# Screening crystals of three elements by Young's modulus

Among 14 crystals of three elements, which one reaches a Young's modulus of 328.9 GPa within 20.0 GPa? The Young's modulus is calculated for a single candidate at a time, using PET-OMAD-S in UPET. The following table summarises what earlier calculations tell us about the mean nearest-neighbour distance of each candidate.

| candidate | mean nearest-neighbour distance (Å) |
|---|---|
| HfBeSi (P6_3/mmc) | 2.34 |
| NbW3O8 (P2/m) | 1.97 |
| TiSO (P2_13) | 2.11 |
| La2SO2 (P-3m1) | 2.52 |
| BaSrAl8 (C2/m) | 2.81 |
| HfTaC2 (R3m) | 2.07 |
| Li6ZnCu (P-6m2) | 2.71 |
| NiIrRu2 (P-6m2) | 2.57 |
| LiSiGe (R3m) | 2.50 |
| Cs3KCl4 (Pm-3m) | 3.39 |
| MgTi3B8 (P6/mmm) | 1.95 |
| W2SiC (P4/mmm) | 2.34 |
| SnSO (P2_13) | 2.29 |
| YHf2B6 (R-3m) | 2.06 |

Previous results for crystals of three elements point to a simple trend, in which those with a larger mean nearest-neighbour distance mostly have a lower Young's modulus. The choice of candidates follows this trend. Starting with MgTi3B8, we get 483.3 GPa. That is too high, so next comes a crystal with a larger mean nearest-neighbour distance: HfBeSi, whose mean nearest-neighbour distance is 2.34 Å. It gives 287.7 GPa. A linear estimate from the last two results places the target near a mean nearest-neighbour distance of 2.26 Å. The closest remaining candidate is SnSO, at 2.29 Å, which gives 74.4 GPa. With SnSO, the result went away from the target, contrary to the rule of thumb. Clearly the mean nearest-neighbour distance is not the whole story, but we continue. To bring the result up, we choose NbW3O8, whose mean nearest-neighbour distance is smaller at 1.97 Å. The calculation gives 325.3 GPa. This crystal meets the target of 328.9 GPa within the tolerance, which ends the search after four runs.